The search covers 13 crystals that contain lithium, looking for a Young's modulus of 176.86 GPa give or take 6.00 GPa. Each candidate is calculated in turn, with SevenNet-0 in SevenNet. The volume per atom of every candidate is already known from earlier calculations. The values are these.

| candidate | structure | volume per atom (Å³) |
|---|---|---|
| Li3AsO4 | I4/mmm | 8.826 |
| LiTaO3 | Cmcm | 14.604 |
| LiMn2Se4 | spinel | 21.505 |
| LiNbS2 | P3m1 | 16.235 |
| Li2CoGeO4 | P2/m | 9.218 |
| Li2VAlO4 | P2/m | 8.986 |
| Li2Ga2TeS3 | C2 | 22.641 |
| NaLiHg | P-6m2 | 24.585 |
| Ba2LiAlO4 | P4/mmm | 15.562 |
| LiGaSeS | I2_12_12_1 | 22.270 |
| LiMn6In3Sb3 | P-6m2 | 17.787 |
| LiNbS2 | P-6m2 | 16.042 |
| NaLiAl2Si4O12 | C2 | 10.267 |

Among crystals that contain lithium, a larger volume per atom has mostly gone with a lower Young's modulus in earlier results. The search uses this as a guide, within crystals that contain lithium.

The search starts with LiGaSeS, whose Young's modulus comes out at 44.05 GPa.

Below the target, so the search moves to a smaller volume per atom. Li2VAlO4, with 8.986 Å³, gives 91.41 GPa.

Too low. The next candidate should have a smaller volume per atom, so Li3AsO4 (8.826 Å³) is tried. It gives 174.04 GPa.

This is the crystal that was looked for, so the search ends here.